## On the pressure required for a given volume per atom in W3MoSe8 (P-6m2)

The aim is to find the pressure at which W3MoSe8 (P-6m2) has a volume per atom of 17.9 Å³, to within 0.1 Å³. Calculations were carried out with GFN1-xTB in tblite. Only the following settings can be computed: 0, 2, 4 and 8 GPa.

At 0 GPa, the initial calculation yields 19.0 Å³.
So far the value is too high. It is known that pressure lowers the volume per atom. The search therefore continues with 2 GPa, and the result is 18.4 Å³.
According to a straight line through the last two values, the target should be met at roughly 3.7 GPa. The run at 4 GPa, the nearest setting available, gives 17.9 Å³.
This agrees with the target of 17.9 Å³ within the tolerance, and the search ends after three runs.

For reference, the runs are summarised below in the order of their execution.

| pressure (GPa) | volume per atom (Å³) |
|---|---|
| 0 | 19.0 |
| 2 | 18.4 |
| 4 | 17.9 |